### Identifying a crystal with a prescribed band gap among crystals that contain gallium

We searched among 12 crystals that contain gallium for one with a band gap of 2.10 eV, within 0.08 eV, calculating the band gap with PBE+D3 in Quantum ESPRESSO 7.5 for one candidate at a time. The structures entering the calculations were taken from an earlier relaxation with PBEsol. The table below gives the known mean atomic mass for every candidate.

\begin{tabular}{lrr}
\hline
candidate & structure & mean atomic mass (u) \\
\hline
Al2Ga5SbAs6 & R3m & 69.56 \\
Ga2AsP & P-4m2 & 61.34 \\
GaBP2 & P3m1 & 35.62 \\
Ga3As2P & I-4m2 & 65.00 \\
GaCuTeSe & Cc & 84.96 \\
GaAlSb2 & P3m1 & 85.06 \\
GaN & wurtzite & 41.87 \\
GaInSb2 & P-4m2 & 107.02 \\
Ga2S3 & R-3c & 47.13 \\
Ga2BiAs & P-4m2 & 105.84 \\
AlGa2Sb2As & P3m1 & 80.81 \\
K2GaAgF6 & Fm-3m & 36.98 \\
\hline
\end{tabular}

Earlier results for crystals that contain gallium show that those with a higher mean atomic mass mostly have a smaller band gap, and this trend guided the choice among the candidates. The first candidate, Ga2S3, gives a band gap of 0.64 eV. This is below the target, so we turned to a crystal with a lower mean atomic mass, namely K2GaAgF6 (36.98 u), which gives 2.14 eV. This crystal is therefore the one sought, and the search ended after two runs.